Target for this search: an electron affinity of 3.68 eV, within 0.05 eV, among 10 sheets that contain selenium. The candidates are calculated one by one with rev-vdW-DF2 in CP2K 2026.2. Structural relaxation was carried out separately, with PBE+D3(BJ), before the present calculations.

Earlier calculations provide the band gap for every candidate, as given in the following table.

| candidate | form | band gap (eV) |
|---|---|---|
| Bi5SbTe8Se | 2 layers | 0.5 |
| HfSe2 | 2 layers | 0.5 |
| PtSe2 | 2 layers | 0.2 |
| In3Se2S | 2 layers | 1.0 |
| ReSeS | single layer | 1.4 |
| WSe2 | 4 layers | 1.0 |
| Hf3Se5S | 2 layers | 0.6 |
| ZrSe3 | single layer | 0.2 |
| WMoSe4 | single layer | 1.5 |
| InSe | 2 layers | 1.0 |

Earlier results for sheets that contain selenium show that those with a larger band gap mostly have a smaller electron affinity. This trend guides the choice of candidates here. First, Bi5SbTe8Se was calculated, giving 4.50 eV. The value lies above the target. The next calculation was for WSe2, which has a larger band gap (1.0 eV), and the result was 3.96 eV. The straight line through the two latest results met the target at a band gap of about 1.3 eV, and ReSeS, at 1.4 eV, was the nearest candidate left. It gave 4.04 eV. Against expectation, ReSeS gave a result further from the target. The band gap does not account for everything, and the search goes on. As the value is too high, the search moved to a larger band gap, choosing WMoSe4 (1.5 eV). The calculation gave 3.69 eV. The result matches the target of 3.68 eV, so this is the crystal that was looked for. The search took four runs.